On the pressure required for a given density of Mn3Fe5 (Cmm2)

Calculations with PBEsol, performed in VASP 6.6.1, are used to determine the pressure at which Mn3Fe5 (Cmm2) attains a density of 8.71 g/cm³, to within 0.02 g/cm³. The set of settings at which calculations were possible is limited to 0, 3, 6, 9 and 12 GPa.

The search begins at 6 GPa, where the value obtained is 8.82 g/cm³.

Given that the present result is too high, and given that pressure raises the density, the appropriate next setting is 3 GPa. It gives 8.71 g/cm³.

Since this agrees with the target of 8.71 g/cm³ to within the tolerance, the search concludes after two runs.